In this exercise, the maximum zone-centre phonon frequency without LO shift of 11 crystals that contain oxygen is calculated one candidate at a time, using MACE-MPA-0 in MACE 0.3.16, until one comes within 20.0 cm⁻¹ of 756.8 cm⁻¹.

From previous calculations we already know the mean nearest-neighbour distance of each candidate. These values are collected in the following table.

```
candidate	mean nearest-neighbour distance (Å)
Li2MgC2O6 (R-3)	1.50
Sr2HfNbO6 (I4/m)	2.18
LuGa2BiO6 (P4/mmm)	2.07
Hf6CO (P312)	2.24
K2ScTa2O8 (P4/mmm)	2.22
Lu2GaInO6 (P-3m1)	2.15
SrSn2PbO6 (I-42m)	2.19
KHf2RuO6 (C2/m)	2.06
Ba3MgSn4O12 (Pmm2)	2.16
Pb2SO (Pmma)	2.72
AgRuSO (R3m)	2.32
```

Among crystals that contain oxygen, a larger mean nearest-neighbour distance has mostly gone with a lower maximum zone-centre phonon frequency without LO shift in earlier results. This helps us decide which candidate to try.

We start with Pb2SO. Its maximum zone-centre phonon frequency without LO shift is calculated to be 277.9 cm⁻¹. The value lies below the target, and the next choice is therefore Hf6CO, with a smaller mean nearest-neighbour distance of 2.24 Å. Its result is 450.6 cm⁻¹. The result is below the target, so we move to a crystal with a smaller mean nearest-neighbour distance. We choose LuGa2BiO6 (2.07 Å), which gives 751.8 cm⁻¹. This is the crystal we were looking for, so the search stops here.